### Finding the biaxial strain in the (0001) plane that sets the isotopically pure lattice thermal conductivity at 300 K of B (R-3m)

The target is an isotopically pure lattice thermal conductivity at 300 K of 160.2 W/(m K) for B (R-3m), with a tolerance of 1.0 W/(m K). The biaxial strain in the (0001) plane is varied, and each setting is calculated with PBEsol in GPAW. Only the values -3, -2, -1 and 0 % can be sampled in the calculations.

A first run at -2 % yields 151.9 W/(m K).

Too low so far. To find the direction, a second run is made at -3 %, giving 159.9 W/(m K). This is within the tolerance of the target. The search ends here.